Goal: a maximum atomic spin moment of 1.702 μB, within 0.070 μB, among 11 crystals of space group Cmmm that contain platinum. Candidates are calculated singly with PBEsol in Quantum ESPRESSO 7.5.

The density of states near the Fermi level of every candidate is already known from earlier calculations. The table lists these values.

```
candidate    DOS within 0.2 eV of the Fermi level (states/eV per atom)
Co3Cu2Pt                                                         1.234
Mn3Zn4Pt                                                         0.650
MnNi2Pt                                                          0.857
Co2NiPt                                                          1.087
FeNi2Pt                                                          1.016
Fe2PdPt                                                          0.645
MnFePdPt                                                         0.950
MnFe2Ni2Pt3                                                      0.895
Fe4Co5Pt                                                         0.925
Fe4Co2NiPt                                                       1.003
Fe2CoNi2Pt3                                                      0.642
```

Earlier results for crystals of space group Cmmm that contain platinum show that those with a higher density of states near the Fermi level mostly have a smaller maximum atomic spin moment. This guides the choice of the next candidate.

First comes Fe2CoNi2Pt3, whose maximum atomic spin moment is 3.032 μB. Too high, so we move to a higher density of states near the Fermi level. For Co2NiPt, with 1.087 states/eV per atom, the result is 1.784 μB. The result is too high. With a higher density of states near the Fermi level of 1.234 states/eV per atom, Co3Cu2Pt is next and gives 1.728 μB. That meets the tolerance. The search ends here after three runs.